**Biaxial strain in the (010) plane needed for a target strain normal to the plane of AlInCu2O4 (C2/m)**

This search varies the biaxial strain in the (010) plane for AlInCu2O4 (C2/m). The target strain normal to the plane is -0.575 %, within 0.080 %. Each run is a calculation with PBEsol in VASP. The available settings are -1, -0.5, +0.5 and +1 %. No other setting can be run.

Run 1 is at +1 %. It gives -0.828 %. Result so far: too low. From physics, a crystal that is stretched in a plane usually gets thinner across it. The search therefore continues with -0.5 %, which gives 0.445 %. The last two runs define a straight line. It meets the target near +0.70 %. The closest setting is +0.5 %, which gives -0.426 %. No setting meets the tolerance. The neighbouring settings +0.5 % and +1 % give results on either side of -0.575 %. Neither is close enough. The closest is +0.5 %, with -0.426 %. A straight line between the two results reaches -0.575 % at about +0.69 %.